## Finding the thickness of a film with (110) faces at which GaP (zinc blende) reaches a chosen ionisation energy

This section shows how the thickness of a film with (110) faces needed for an ionisation energy of 5.384 eV in GaP (zinc blende) can be found by calculation. We accept a deviation of 0.004 eV and use PBE in ABINIT. Only the settings 5.8, 7.8, 9.7 and 11.7 Å are available for the calculations.

A first calculation is made at 9.7 Å. The result is 5.332 eV. The value is below the target, but one run alone does not show which way to move. A second run at 7.8 Å yields 5.382 eV. Since this value is close enough to the target of 5.384 eV, the search is complete. It took two runs.